# Adjusting the biaxial strain in the (0001) plane to reach a target minimum direct gap in SiO2 (P3_221)

For SiO2 (P3_221), we want to find the biaxial strain in the (0001) plane at which the minimum direct gap comes to 8.553 eV, within 0.008 eV. We answer this with calculations using PBE0@PBE in GPAW 26.7.0. These calculations did not relax the structures themselves. The structures had already been relaxed with PBE. To answer this, we work with a short list of settings: -0.8, 0, +0.8 and +1.6 %. No other settings can be used for the runs.

Our first calculation is at 0 %, and the result is 8.604 eV. This is too high. From one run alone we cannot tell which way to move, so a second run is made at +0.8 %. It gives 8.567 eV. That step helped, but the target is still ahead. We continue in the same direction to +1.6 %, which gives 8.528 eV. Between +0.8 % and +1.6 % there is no further setting to try, and the target of 8.553 eV falls between their results. Since neither lies within the tolerance, no setting matches. Of the two, +0.8 % comes closest, giving 8.567 eV. Joining the two results by a straight line, we would reach the target at about +1.09 %.